## Searching crystals of three elements for a wanted mean nearest-neighbour distance

Among 13 crystals of three elements, we look for one whose mean nearest-neighbour distance comes to 3.5557 Å, with a tolerance of 0.0600 Å. We compute the mean nearest-neighbour distance candidate by candidate, using PET-OMAD-S in UPET.

Each candidate comes with a known mean atomic mass, listed in the table below.

| candidate | mean atomic mass (u) |
|---|---|
| Cs5Br4Cl (I4/m) | 102 |
| NbMoS4 (Cmmm) | 53 |
| Ca2TeS (P4/mmm) | 60 |
| TiSi2O6 (C222) | 22 |
| YTaSe4 (P2/c) | 98 |
| TiAl2B6 (R-3m) | 19 |
| Al3AsN2 (I-4m2) | 31 |
| Li8HfO6 (R-3) | 22 |
| Mg8SiSn3 (Pm-3m) | 48 |
| TaNbSi4 (F222) | 64 |
| CaSnO3 (cubic perovskite) | 41 |
| TiTaSi4 (P2/c) | 57 |
| Rb6TeSe2 (Immm) | 89 |

Earlier results show a trend for crystals of three elements. When their mean atomic mass is higher, their mean nearest-neighbour distance is mostly larger as well, so I let this guide the choice.

Our first calculation treats Ca2TeS and gives a mean nearest-neighbour distance of 2.9983 Å.

Since the last value is too low, the next candidate is Rb6TeSe2, with a higher mean atomic mass of 89 u. We obtain 3.4697 Å.

From a linear estimate based on the last two results, we expect the target near a mean atomic mass of 94 u. The nearest remaining candidate is YTaSe4, at 98 u, which yields 2.5577 Å.

For YTaSe4, the result departs from the target, which the rule of thumb does not predict. Other factors besides the mean atomic mass play a role, so we continue. With the result below the target, we turn to a higher mean atomic mass. The candidate Cs5Br4Cl has a mean atomic mass of 102 u and gives 3.5151 Å.

The result falls within the tolerance, so this is the crystal the search is after.